Choosing the biaxial strain in the (100) plane for a target volume per atom in Ti5Co11 (P4mm)

Our goal here: a volume per atom of 11.88 Å³ for Ti5Co11 (P4mm), within 0.01 Å³, by choosing the right biaxial strain in the (100) plane. All runs are done with PET-OMat-S in UPET. You can pick from -0.8, 0, +0.8 and +1.6 %, and no other settings are possible for the runs.

We start at 0 % and get 11.95 Å³.

A value that is too high has to be corrected, and because stretching a crystal usually gives it more volume, the correction means going to −0.8 %. That run gives 11.88 Å³. That falls within the tolerance, so the search is finished.